The aim is to find the biaxial strain in the (001) plane at which the Fermi velocity of Si2GeC (P-4m2) reaches 5.1 ×10⁵ m/s, to within 0.1 ×10⁵ m/s. This is determined from calculations with PBE in VASP 6.6.1. Runs can be carried out at -2, -1, 0 and +1 %, and nowhere in between.

A first run at 0 % yields 4.7 ×10⁵ m/s.

This lies below the target. To establish the direction, a second run is carried out at -1 %, which gives 5.1 ×10⁵ m/s. That is close enough to the target of 5.1 ×10⁵ m/s, and the search stops after two runs.